# Progress on a search of films with (100) faces by electron affinity

The question is which of 13 films with (100) faces has an electron affinity of 3.3 eV, within 0.1 eV. We calculate the electron affinity with LDA in SIESTA 5.4.2, one candidate at a time. Before these calculations, the structures had already been relaxed with PBE. Previous calculations supply the band gap of each candidate. They are summarised in the following table.

```json
[
  {"candidate": "Si2Sn(100)", "crystal structure": "I-4m2", "film": "6.2 Å, H-capped", "band gap (eV)": 0.9},
  {"candidate": "Si3GeC2(100)", "crystal structure": "C2", "film": "10.2 Å", "band gap (eV)": 0.2},
  {"candidate": "YSc4N5(100)", "crystal structure": "C2/m", "film": "18.8 Å", "band gap (eV)": 0.2},
  {"candidate": "CdSiO3(100)", "crystal structure": "C2/m", "film": "13.5 Å", "band gap (eV)": 2.0},
  {"candidate": "AlIn2SbAs2(100)", "crystal structure": "Imm2", "film": "4.4 Å", "band gap (eV)": 1.3},
  {"candidate": "HfO2(100)", "crystal structure": "Pca2_1", "film": "10.6 Å", "band gap (eV)": 3.9},
  {"candidate": "Si5Ge(100)", "crystal structure": "Imm2", "film": "7.8 Å, H-capped", "band gap (eV)": 1.1},
  {"candidate": "MgCd3HgTe5(100)", "crystal structure": "Imm2", "film": "4.7 Å", "band gap (eV)": 1.9},
  {"candidate": "YClO(100)", "crystal structure": "P4/nmm", "film": "9.8 Å", "band gap (eV)": 4.3},
  {"candidate": "Al2GaAs3(100)", "crystal structure": "Imm2", "film": "6.1 Å", "band gap (eV)": 0.3},
  {"candidate": "Zn5TeSe4(100)", "crystal structure": "I-4m2", "film": "4.1 Å", "band gap (eV)": 2.2},
  {"candidate": "AlIn2Sb3(100)", "crystal structure": "I-4m2", "film": "6.9 Å", "band gap (eV)": 0.2},
  {"candidate": "Mg3ZnO4(100)", "crystal structure": "I4/mmm", "film": "10.7 Å", "band gap (eV)": 2.5}
]
```

A useful guide comes from earlier results for films with (100) faces: where the band gap is larger, the electron affinity is mostly smaller. A first run for YClO(100) yields 1.7 eV. The target lies higher, so we went to a crystal with a smaller band gap: Zn5TeSe4(100), at 2.2 eV, which gives 3.3 eV. This crystal meets the target within the tolerance, so no further candidates were needed after two runs.